# Screening crystals that contain phosphorus by minimum direct gap

This search looked for a minimum direct gap of 1.590 eV, within 0.020 eV, among 11 crystals that contain phosphorus. The minimum direct gap was computed candidate by candidate with TASK in GPAW. The calculations used structures relaxed beforehand with HSE06.

Each candidate's mean atomic mass was available in advance and is tabulated here.

| candidate | mean atomic mass (u) |
|---|---|
| Ag3P (ReO3 type) | 89 |
| Cu3P (ReO3 type) | 55 |
| ZnGeP2 (I-42d) | 50 |
| MgBe3Ge4P8 (C2) | 37 |
| KMg4As2P (P4/mmm) | 40 |
| Ba4BiPO (I4mm) | 115 |
| Na3P (ReO3 type) | 25 |
| Ba4BiPS (I4mm) | 117 |
| CdGeP2 (I-42d) | 62 |
| InP (wurtzite) | 73 |
| Ba4BiPSe (I4mm) | 124 |

Earlier data on crystals that contain phosphorus linked a higher mean atomic mass with a smaller minimum direct gap in most cases. This relation, limited to crystals that contain phosphorus, directed the search.

For Ag3P, the first candidate, the result was 2.130 eV.

Too high. A higher mean atomic mass was sought, and Ba4BiPSe, at 124 u, gave 1.585 eV.

The match was found here, after two runs.